# Finding the right biaxial strain in the (010) plane for a chosen mean nearest-neighbour distance in Si3GeO8 (Immm)

The goal is a mean nearest-neighbour distance of 1.788 Å for Si3GeO8 (Immm), give or take 0.002 Å. The question is what biaxial strain in the (010) plane gets there. We use r2SCAN calculations in the unnamed plane-wave code to find out. Runs were possible at a fixed set of settings only. These were -1.5, 0, +1.5 and +3 %.

The first run is at 0 %. It gives 1.773 Å. The current value is too low. Here the physics helps, since stretching a crystal usually moves its atoms apart. The next setting is therefore +3 %. It gives 1.802 Å.

Draw a straight line through the last two points. It reaches the target near +1.6 %. At +1.5 %, the nearest option, the result is 1.789 Å. That meets the target of 1.788 Å, so the search is over.